# Which of the crystals of three elements has the required mean nearest-neighbour distance

We seek, among 13 crystals of three elements, a crystal whose mean nearest-neighbour distance is 1.942 Å to within 0.030 Å. Each candidate is calculated in turn using r2SCAN in VASP. Each candidate's mean atomic mass, known in advance, is given below.

| candidate | mean atomic mass (u) |
|---|---|
| Mg2SeS (Ima2) | 40 |
| Ga2Pt6Ge (P-6) | 154 |
| ZrSeS (Imma) | 67 |
| In3Pd8Sn (P-6m2) | 110 |
| LaNi2Ge2 (I4/mmm) | 80 |
| AlGa2Sb3 (Cm) | 89 |
| Al3Sb2P (Imm2) | 59 |
| KBH4 (F-43m) | 9 |
| YSc2N3 (P4/mmm) | 37 |
| Sc2ZnSe4 (spinel) | 67 |
| AlB2Sb3 (Imm2) | 69 |
| La3YO6 (Cm) | 60 |
| Au2PdSn (P-6m2) | 155 |

For crystals of three elements, earlier results indicate that the mean nearest-neighbour distance is mostly larger where the mean atomic mass is higher. The choice of candidates follows this trend.

The first run concerns Al3Sb2P and gives 2.479 Å. This result is too high. A crystal with a lower mean atomic mass is tried next. That is KBH4, with a mean atomic mass of 9 u. It gives 1.484 Å. From the last two results, a linear estimate gives a mean atomic mass of roughly 32 u. Among the candidates left, YSc2N3 is nearest with 37 u. The result is 2.267 Å. Result: no crystal found. The target was 1.942 Å, and by the guiding rule the mean atomic mass of a suitable crystal should lie between 9 u and 37 u. None of the candidates not yet tried has mean atomic mass in this interval. The nearest value obtained was 2.267 Å, for YSc2N3.